The aim was to find the strain along [1-100] under uniaxial stress at which the volume per atom of In6WO12 (R-3) reached 12.418 Å³, within 0.004 Å³. This was answered with r2SCAN calculations in VASP. Runs were possible only at the following settings: -1, -0.5, 0, +0.5 and +1 %.

The search began at 0 %, which gave 12.398 Å³. The next setting, +1 %, was chosen on the side indicated by the fact that stretching a crystal usually gives it more volume, as the value so far was too low. It gave 12.439 Å³. A linear estimate from the last two runs put the target at about +0.49 %. The run was made at +0.5 %, the nearest available, and gave 12.418 Å³. This was close enough to 12.418 Å³, and the search was closed after three runs.